The aim was to find, among 13 crystals of space group P3m1, one whose band gap is 2.940 eV to within 0.100 eV, calculating candidates one after another with r2SCAN in GPAW 26.7.0. Each structure was first relaxed with PBEsol, and these calculations started from the result.

Below, each candidate is shown with its known mean atomic mass.

```
candidate	mean atomic mass (u)
MnCoNi2	57.81
ZrVWC3	60.34
AlBN2	16.45
ZrHfW2C2	110.24
BaInAuAs2	119.79
Ge3Sn	84.15
SrGaGeH	57.75
AlGa2N3	34.74
Si4SnC5	29.11
BeCd3Se2S2	71.04
Li3Ag3I5Br	88.24
YAuSO	83.48
Al2Cu2Ag2Au3	109.75
```

In earlier results for crystals of space group P3m1, the band gap was mostly smaller where the mean atomic mass was higher. The search uses this as a guide.

Starting with Ge3Sn, we obtain 0.000 eV. The result is under the target, so the next choice was AlBN2, with its lower mean atomic mass of 16.45 u. It gives 4.836 eV. Joining the last two results by a straight line suggests a mean atomic mass of roughly 42.99 u. The closest remaining candidate is AlGa2N3, at 34.74 u, which yields 2.968 eV. The result falls within the tolerance, so this is the crystal the search was looking for.